Films that contain cobalt: selection by maximum atomic spin moment

The aim is to find, among 8 films that contain cobalt, one with a maximum atomic spin moment of 3.55 μB to within 0.06 μB. Candidates are calculated one after another using PW91 in SIESTA. The geometries come from an earlier relaxation with PBEsol. The following table lists the density of states near the Fermi level of each candidate, known from earlier calculations.

| candidate | crystal structure | film | DOS within 0.2 eV of the Fermi level (states/eV per atom) |
|---|---|---|---|
| FeCoIr(0001) | – | 12 Å, Ir at the surface | 1.21 |
| CoCuAg2(010) | C2/m | 6.7 Å | 0.78 |
| Co6Pd(100) | C2/m | 11.7 Å | 1.15 |
| InFeCo2(110) | Heusler | 6.2 Å | 0.95 |
| CoNiPd(11-20) | – | 8 Å, Pd at the surface | 1.16 |
| FeCoPt(0001) | – | 12 Å, Pt at the surface | 0.72 |
| CoNiPt2(110) | Pmmm | 8.6 Å | 1.17 |
| Mn3Co2O5(001) | – | 11 Å, Co at the surface | 0.61 |

Guided by earlier results for films that contain cobalt, in which a higher density of states near the Fermi level mostly came with a smaller maximum atomic spin moment, the search picks its candidates accordingly.

As a starting point, CoCuAg2(010) is calculated, giving a maximum atomic spin moment of 1.85 μB.

Too low a result leads to Mn3Co2O5(001), a candidate with a lower density of states near the Fermi level (0.61 states/eV per atom). The calculation gives 4.10 μB.

A straight line through the last two results places the target at a density of states near the Fermi level of about 0.65 states/eV per atom. Of the remaining candidates, FeCoPt(0001) comes closest (0.72 states/eV per atom), and it gives 2.71 μB.

The search ended without a match. Based on the results gathered and the rule that guided the search, the wanted crystal was expected to have a density of states near the Fermi level between 0.61 states/eV per atom and 0.72 states/eV per atom, yet none of the untried candidates fell within that range. The closest result was that of Mn3Co2O5(001), at 4.10 μB.